**Search over biaxial strain in the (001) plane for a given mean nearest-neighbour distance in YSe (rock salt)**

Calculations with r2SCAN+rVV10 in VASP serve to determine the biaxial strain in the (001) plane at which YSe (rock salt) reaches a mean nearest-neighbour distance of 2.81 Å, within 0.01 Å. The accessible settings are limited to -3, -2, -1 and 0 %, and no intermediate values can be run.

The first run, at 0 %, gives 2.87 Å. It is known that stretching a crystal usually moves its atoms apart. With the current value too high, the search moves to −1 %, and the run returns 2.84 Å.

The last two runs, joined by a straight line, put the target near −2.0 %. −2 % is the closest available setting and gives 2.81 Å. With 2.81 Å, the run at −2 % meets the target. In total, three runs were made.